# Finding a wanted mean nearest-neighbour distance among crystals that contain selenium

Question: which of 11 crystals that contain selenium has a mean nearest-neighbour distance of 2.464 Å, within 0.030 Å? The mean nearest-neighbour distance is calculated with PBEsol in VASP 6.6.1, one candidate at a time. The table gives the known mean atomic mass for every candidate.

| candidate | mean atomic mass (u) |
|---|---|
| Pb7TeSe6 (C2/m) | 146.6 |
| NbCuSe3 (C2/m) | 78.7 |
| Ga2Ag2Se3S (C2) | 78.0 |
| Li2Cr3SeO8 (R-3m) | 26.9 |
| LiSbSeO (R3m) | 55.9 |
| SnPbTeSe (Pmm2) | 133.1 |
| OsSbSe (P2_1/c) | 130.3 |
| Cd3Hg3SeS5 (P3m1) | 98.2 |
| CuSe (wurtzite) | 71.3 |
| ZrSeO (P2_13) | 62.1 |
| NiTeSe (P3m1) | 88.4 |

Since a higher mean atomic mass has mostly meant a larger mean nearest-neighbour distance for crystals that contain selenium in earlier results, the next candidate is picked by its mean atomic mass. First up is CuSe, at 2.333 Å. To go up, the next choice is NiTeSe, whose mean atomic mass of 88.4 u is higher. It gives 2.457 Å. With this result the search has found its crystal, after two runs.